The goal is a density of 5.463 g/cm³, with a tolerance of 0.100 g/cm³. We go through 10 crystals that contain silicon one at a time and calculate the density with PBE in VASP 6.6.1.

The table below lists the known mean atomic mass for every candidate.

```
candidate  structure  mean atomic mass (u)
SiB           P4/mmm                  19.4
SiO2        I4_1/amd                  20.0
SiTe3          Fm-3m                 102.7
RuSi6          Fm-3m                  38.5
Si2Sn           R-3m                  58.3
Si3Sb2         P-3m1                  65.6
SiSbSe        P6/mmm                  76.3
La2Zn5Si        Cmcm                  79.1
Si2C3          Pm-3m                  18.4
V2SiS3          P4mm                  37.7
```

The search draws on earlier results for crystals that contain silicon, which show that a higher mean atomic mass mostly comes with a higher density.

1. For the first candidate, SiB, the calculation yields a density of 2.682 g/cm³.
2. Since the value is too low, the next choice is La2Zn5Si, with a higher mean atomic mass of 79.1 u. The calculation returns 6.353 g/cm³.
3. From a straight line through the two latest points, the target lies at a mean atomic mass of about 64.6 u. Among the rest, Si3Sb2 with 65.6 u is closest. It returns 4.638 g/cm³.
4. A linear estimate from the last two results points to a mean atomic mass near 72.1 u. The closest remaining candidate is SiSbSe, at 76.3 u, and it yields 5.476 g/cm³.

This meets the target of 5.463 g/cm³, and the search stops after four runs.